### Dependence of the density of states near the Fermi level of TiN (rock salt) on the thickness of a film with (110) faces

At what thickness of a film with (110) faces does the density of states near the Fermi level of TiN (rock salt) come to 0.54 states/eV per atom, within 0.01 states/eV per atom? To find out, calculations were run with LDA in CP2K. Calculations are available only at the settings 4.5, 6, 7.5 and 9 Å.

The first run, at 6 Å, gives 0.51 states/eV per atom. The first result falls short of the target. To learn which way the value changes, a second run is made at 7.5 Å, and it yields 0.49 states/eV per atom. Moving the setting this way made the result worse, so the next run is placed on the other side, at 4.5 Å, where it gives 0.54 states/eV per atom. This is close enough to the target of 0.54 states/eV per atom, and the search stops.